### A target formation energy among crystals of space group P2_1/m

Our target is a formation energy of -2.201 eV/atom, within 0.090 eV/atom, among 11 crystals of space group P2_1/m. The formation energy is calculated one crystal at a time with r2SCAN in the unnamed plane-wave code.

We start from the known mean atomic mass of each candidate:

```
candidate   mean atomic mass (u)
SrAgBiSe3                    107
WMoO6                         47
Ti2NiPdSi2                    53
ZrTa2C3                       82
Zr2HfN3                       67
Lu2Si2O7                      47
TaVO5                         45
TiMo                          72
Pt2SiGe                      123
LiSbS2                        48
SrSO3                         34
```

Among crystals of space group P2_1/m, a higher mean atomic mass mostly goes with a higher formation energy, according to earlier results. That helps us pick the next candidate. Our first calculation, for Pt2SiGe, gives -0.584 eV/atom. Since the result is above the target, we pick ZrTa2C3, with a lower mean atomic mass of 82 u. Result: -0.885 eV/atom. Too high, so we move to a lower mean atomic mass and try WMoO6 (47 u), which gives -2.170 eV/atom. That matches -2.201 eV/atom within the tolerance, so this crystal is our answer.